RhGe (Pnma): choosing the biaxial strain in the plane normal to [001] to obtain a given shortest interatomic distance

For RhGe (Pnma), the aim is a shortest interatomic distance of 2.446 Å, within 0.001 Å, and the quantity to be varied is the biaxial strain in the plane normal to [001]. The calculations were carried out at the PBEsol level in the unnamed code. Calculations are, however, available only at -2.14, -1.52, -1.37, 0, +0.35 and +0.55 %, so the answer must be drawn from these settings alone.

At −1.52 %, the calculation yields 2.449 Å.

It is known that stretching a crystal usually moves its atoms apart. As the result obtained so far is too high, the search moves accordingly to −2.14 %, where the value is 2.445 Å. With the target met to within the tolerance, nothing further is required.